We search 13 crystals that contain nickel for a minimum optical phonon frequency of 120 cm⁻¹, within 4 cm⁻¹, calculating one candidate after another with MACE-MPA-0 in MACE 0.3.16. Earlier calculations provide the volume per atom for every candidate, listed in the following table.

\begin{tabular}{lrr}
\hline
candidate & structure & volume per atom (Å³) \\
\hline
CoNi2IrSi4 & Pm & 12.665 \\
NiAg2PtSi4 & Pm & 17.130 \\
Fe2Ni5Pt & Cmmm & 11.860 \\
NiPd3 & C2/c & 14.411 \\
Ni2TeO6 & P4\_2/mnm & 10.802 \\
Co3NiRu3 & R3m & 12.503 \\
Al2NiPtRu & I4mm & 13.702 \\
Fe2Co2NiPt & Amm2 & 12.225 \\
FeCoNiPt & P4mm & 12.812 \\
NiCu3Ag2Sn2 & R3m & 16.003 \\
Fe3CoNi5Pd3 & Pmm2 & 12.489 \\
Ni2Ir7 & P-31m & 13.847 \\
Nb2Ni & I4/mcm & 16.003 \\
\hline
\end{tabular}

The choice follows a trend seen for crystals that contain nickel. Earlier results show that a larger volume per atom mostly comes with a lower minimum optical phonon frequency.

Starting with Nb2Ni, we get 110 cm⁻¹. Too low. We move to a smaller volume per atom and take NiPd3, with 14.411 Å³, which gives 75 cm⁻¹. That run for NiPd3 moved away from the target. Volume per atom does not settle it by itself, and we carry on. Since that is too low, we choose Fe2Ni5Pt, with a smaller volume per atom of 11.860 Å³, and obtain 118 cm⁻¹. So this crystal is the one we were looking for.